At what share of Zn replaced by Mg does the transverse speed of sound of ZnTe (zinc blende) come to 2.07 km/s, within a tolerance of 0.02 km/s? This is settled by calculations at the PBEsol level in VASP. Calculations are, however, available only at 0, 25, 50, 75 and 100 %, so the answer must be drawn from these settings alone.

Starting at 100 %, one obtains 1.76 km/s.

50 % is taken next, because the first run, made at the outermost setting, returned a value that was too low and so left only one direction open. The value at 50 % is 1.83 km/s.

The direction was correct and the distance insufficient. A run at 0 %, further along, gives 2.06 km/s.

This agrees with the target of 2.07 km/s to within the tolerance, and the search ends after three runs.

The runs described above are listed in the table below, in the order in which they were carried out.

| share replaced (%) | transverse speed of sound (km/s) |
|---|---|
| 100 | 1.76 |
| 50 | 1.83 |
| 0 | 2.06 |